The volume per atom of Fe6Co (C2/m) depends on the biaxial strain in the (001) plane. We look for the setting that gives 11.858 Å³, within 0.030 Å³. Each run uses EAM in LAMMPS. We restrict the search to the settings we can compute, which are -0.8, 0, +0.8 and +1.6 %.

The search starts at 0 %, with a result of 11.635 Å³.

Our current result is too low. Because stretching a crystal usually gives it more volume, we choose +1.6 % next. That run gives 11.907 Å³.

The target falls between the runs at 0 % and +1.6 %. We test +0.8 % in between. The result is 11.769 Å³.

We find no suitable setting. The target of 11.858 Å³ falls between the results for the neighbouring settings +0.8 % and +1.6 %. Both lie outside the tolerance. Of the two, +1.6 % comes closest with 11.907 Å³. Interpolating in a straight line, we estimate the target at about +1.32 %.

The table below gives the runs in the sequence they were made.

| strain (%) | volume per atom (Å³) |
|---|---|
| 0 | 11.635 |
| 1.6 | 11.907 |
| 0.8 | 11.769 |